For ZrTiNb2Si4 (Pmm2), the pressure is to be found at which the lattice parameter a comes to 3.5940 Å ± 0.0030 Å. Each setting is calculated with PBE in VASP. Calculations are available only at the following settings: 0, 2.5, 5 and 10 GPa.

We begin at 0 GPa, which yields 3.6574 Å. Because pressure usually shortens the lattice parameters, a result that is too high tells us which side to search next. The protocol takes 5 GPa and obtains 3.6273 Å. A linear estimate from the last two points puts the target near 10.5 GPa, so the run is made at 10 GPa, the closest setting available, and gives 3.5953 Å. The result lies close enough to the target of 3.5940 Å, and the search stops after three runs.